Among 12 crystals that contain sulfur, which one has a density of 5.44 g/cm³, to within 0.05 g/cm³? Each candidate is calculated in turn with SevenNet-0, using SevenNet 0.13.0.

We already know the mean atomic mass of all the candidates. The values are listed below.

```
candidate,structure,mean atomic mass (u)
Te2SO9,Cmmm,36
KGdS2,R-3m,65
Ga3InGe2S8,C222,52
La2ZrCuS6,Fm-3m,62
Sc2SO2,I4/mmm,31
KLuS2,R-3m,70
AlGaIn2S6,P-6m2,52
Al2CdS4,spinel,42
Cd3HgSeS3,P3m1,89
Zn2Be2SeS3,P3m1,40
Zn4TeS3,Cm,61
LiCS2,P2_1/c,21
```

Earlier results for crystals that contain sulfur show that those with a higher mean atomic mass mostly have a higher density, and we use this to guide the choice.

For LiCS2, the first candidate, the calculated density is 1.98 g/cm³.

The result is below the target, so we move to a crystal with a higher mean atomic mass. We choose KLuS2 (70 u), which gives 4.59 g/cm³.

The last two results, joined by a straight line, point to a mean atomic mass near 86 u. We therefore try Cd3HgSeS3 (89 u), the nearest remaining candidate, and obtain 5.41 g/cm³.

This is the crystal we were looking for, so the search stops here.